At which biaxial strain in the (001) plane does Si3Ge3N8 (Imm2) attain a minimum direct gap of 3.215 eV, within 0.020 eV? mBJ calculations in VASP 6.6.1 address this. Before the present calculations, each structure was relaxed with r2SCAN. The accessible settings are limited to 0, +1, +2 and +3 %.

A first calculation at 0 % returns 3.563 eV. Starting from the outermost setting produced a result that was too high. This leaves one side of the range, and +2 % is tried next, giving 3.393 eV. The last step went the right way but not far enough, so +3 % is next. It gives 3.210 eV. This lies within the tolerance of the target, so the search ends after three runs.

The complete sequence of calculations is summarized in the following table, in order of execution.

| strain (%) | minimum direct gap (eV) |
|---|---|
| 0 | 3.563 |
| 2 | 3.393 |
| 3 | 3.210 |